# Adjustment of strain along [110] under uniaxial stress to obtain a given volume per atom in MgZnO2 (P4/mmm)

For MgZnO2 (P4/mmm), the strain along [110] under uniaxial stress is sought at which the volume per atom equals 9.619 Å³, with a tolerance of 0.010 Å³. The values are obtained from calculations with PBEsol in VASP. Calculations can be performed only at the following settings: -3, -1.5, 0, +1.5 and +3 %.

At +3 %, the first run produces a value of 9.682 Å³. The result so far is too high. The relation that stretching a crystal usually gives it more volume determines the side on which the search continues, and the calculation at 0 % yields 9.561 Å³. A straight line fitted to the last two values meets the target at approximately +1.4 %. The run at +1.5 %, the setting closest to this estimate, returns 9.619 Å³. The target is thereby reached within the tolerance, and the search closes after three runs.